## Finding the pressure that gives PtSn2Se6 (P-3m1) a chosen lattice parameter a

The target is a lattice parameter a of 3.78 Å for PtSn2Se6 (P-3m1), within 0.01 Å, and the variable to adjust is the pressure. Each run was a calculation with PET-OMat-S+D3(BJ) in UPET 0.3.1. In practice, runs were possible at the following settings and no others: 0, 1.5, 3, 4.5 and 6 GPa.

At 0 GPa, the first calculation gives 3.84 Å. It is known that pressure usually shortens the lattice parameters. As the result up to this point was too high, this pointed towards 1.5 GPa, which gave 3.82 Å. The last two runs, joined by a straight line, point to about 4.5 GPa. At 4.5 GPa, the closest setting to that, the value is 3.80 Å. A linear estimate from the last two runs puts the target at roughly 7.5 GPa, so the next run was at 6 GPa, the closest setting available. It gives 3.78 Å. The result is within the tolerance of the target, so the search finished after four runs.